**Looking through elemental crystals for a given longitudinal speed of sound**

The aim is to find, among 9 elemental crystals, a crystal whose longitudinal speed of sound is 2.9 km/s within 0.2 km/s. We calculate one candidate after another, using PBE+D3(BJ) in CP2K. The table below gives the mean nearest-neighbour distance for each candidate, as obtained in earlier calculations.

\begin{tabular}{lr}
\hline
candidate & mean nearest-neighbour distance (Å) \\
\hline
Se (P3\_221) & 2.463 \\
Al (fcc) & 2.813 \\
Sn (diamond) & 2.859 \\
C (diamond) & 1.542 \\
Sn (I4/mmm) & 3.301 \\
Te (P3\_221) & 2.935 \\
Ag (fcc) & 2.877 \\
Te (C2/m) & 3.167 \\
Ge (diamond) & 2.472 \\
\hline
\end{tabular}

To choose the next candidate, we rely on a trend seen in earlier results for elemental crystals: a larger mean nearest-neighbour distance mostly comes with a lower longitudinal speed of sound. Starting with Se, we get 3.2 km/s. The value is too high. Ge has a larger mean nearest-neighbour distance, namely 2.472 Å, so it comes next, giving 4.9 km/s. The result for Ge moved away from the target, against the rule of thumb, so the mean nearest-neighbour distance is not all that counts. We carry on with the search. To bring the result down, we choose Al, whose mean nearest-neighbour distance is larger at 2.813 Å. The calculation gives 6.8 km/s. With Al, the result went away from the target, contrary to the rule of thumb. Clearly the mean nearest-neighbour distance is not the whole story, but we continue. To bring the result down, we choose Te (C2/m), whose mean nearest-neighbour distance is larger at 3.167 Å. The calculation gives 2.9 km/s. So this is the crystal in question, and no further candidates need to be checked.